Calculations with PET-OMat-S in UPET were used to find the share of Mg replaced by Pb at which Mg2Au3 (P-3m1) has a distance to the site's neighbours of 3.1589 Å, within 0.0030 Å. Runs can only be carried out at the following settings: 0, 8.33, 16.67 and 25 %.

The search was started at 25 %, where 3.2152 Å was obtained. Since the first run already used an extreme setting and its value came out too high, the search could only continue in one direction. The next run was made at 8.33 %, which gave 3.1512 Å.

Between 8.33 % and 25 % the target is passed, so the next run was placed at 16.67 %, which gave 3.1578 Å. With this result the target of 3.1589 Å is reached within the tolerance, and the search was ended after three runs.